At which biaxial strain in the (001) plane does the density of AlGa2As3 (Imm2) come to 4.485 g/cm³, within 0.006 g/cm³? This was determined from PET-OMat-S calculations in UPET. Only the settings -0.8, 0, +0.8 and +1.6 % are accessible in the present set of runs.

Starting from 0 %, we obtain 4.564 g/cm³.

At this stage the result was too high. It is known that stretching a crystal usually lowers its density, so +0.8 % was chosen next, giving 4.524 g/cm³.

Linear estimation from the last two results places the target near +1.58 %, so we ran +1.6 %, which yields 4.486 g/cm³.

Since this result is within the tolerance, no further runs were needed. In total, the search took three runs.